For ZrPtS4 (single layer), the strain along the line at right angles to a shortest lattice vector under uniaxial stress is sought at which the maximum zone-centre phonon frequency without LO shift amounts to 327.7 cm⁻¹, with a tolerance of 0.8 cm⁻¹. Calculations with PBEsol in VASP serve to find it. The settings open to calculation are restricted to -2, -1, 0, +1 and +2 %.

A value of 335.0 cm⁻¹ results from the first run, at 0 %.

This value is too high. Since a single run does not show in which direction to proceed, a second run is made at −2 %. It gives 342.8 cm⁻¹.

A straight line drawn through the last two points meets the target at about +1.9 %. The next run is carried out at the nearest available setting, +2 %, with the result 327.3 cm⁻¹.

Since this falls within the tolerance, the search is complete, three runs having been made.

A summary of every run described so far is provided below, with the runs listed in the order in which they were made.

```
strain (%)  max. phonon at Γ, no LO shift (cm⁻¹)
0                                          335.0
−2                                         342.8
2                                          327.3
```